The search described below seeks the share of Te replaced by S at which SnPb4Te4Se (Imm2) has a density of 7.040 g/cm³, within 0.030 g/cm³, with every run done with PBE in GPAW 26.7.0. Runs are available at 0, 25, 50, 75 and 100 % and at no other settings, which means the setting in question can only be one of these.

At 75 %, the first value obtained is 7.169 g/cm³.
As the result is too high and the direction of change is not yet known, the next run is placed at 100 %, which yields 7.054 g/cm³.
This satisfies the tolerance, and the search is complete.